We seek the biaxial strain in the (110) plane at which the mean nearest-neighbour distance of Ge3C (P-4m2) equals 2.179 Å to within 0.002 Å. The calculations use PBEsol as implemented in GPAW. Runs are limited to -2.4, -1.2, 0, +1.2 and +2.4 %, and no intermediate settings are available.

We begin at 0 %, which gives 2.191 Å. So far the value is too high. It is known that stretching a crystal usually moves its atoms apart. The search therefore moves to −1.2 %, which gives 2.180 Å. The target value is thus reached within the tolerance, and the search ends at this point.